Finding a crystal with a set shear modulus among crystals of space group Cm

We searched 11 crystals of space group Cm for a shear modulus of 15.98 GPa within 1.00 GPa, running PET-OMat-S+D3(BJ) in UPET on one candidate at a time.

Values of mean nearest-neighbour distance for all candidates were already available from earlier calculations:

```
candidate    mean nearest-neighbour distance (Å)
Ga2In2Se3S                                  2.53
MgMnSe2                                     2.52
WMo3S8                                      2.40
CdHg3Te3Se                                  2.76
Zn2Hg3Te4Se                                 2.64
Al4Se3S                                     2.40
AlGaInSb3                                   2.69
Cd5HgTe3Se3                                 2.70
Sb2Te2Se                                    2.95
InBiS3                                      2.60
Mg2ZnSi3N6                                  1.78
```

We relied on a trend seen earlier for crystals of space group Cm, where those with a larger mean nearest-neighbour distance mostly had a lower shear modulus.

For the first candidate, InBiS3, the shear modulus came out as 19.95 GPa. Too high: the next choice was Zn2Hg3Te4Se, whose mean nearest-neighbour distance was larger at 2.64 Å. The result was 15.99 GPa. Zn2Hg3Te4Se met the target with 15.99 GPa, after two runs.